Calculations (r2SCAN, VASP 6.6.1) are used to find at which biaxial strain in the (0001) plane the density of La2Cu2SnPb (P-6m2) equals 7.992 g/cm³, to within 0.010 g/cm³. No settings other than -1.6, -0.8, 0, +0.8 and +1.6 % can be run.

Run 1, at 0 %: 7.929 g/cm³.

Because stretching a crystal usually lowers its density, and the value obtained so far is too low, the search was moved to -1.6 %. This run gave 8.049 g/cm³.

A straight line through the last two runs reaches the target at about -0.84 %. The nearest available setting, -0.8 %, gives 7.987 g/cm³.

This is within the tolerance, and the search ends.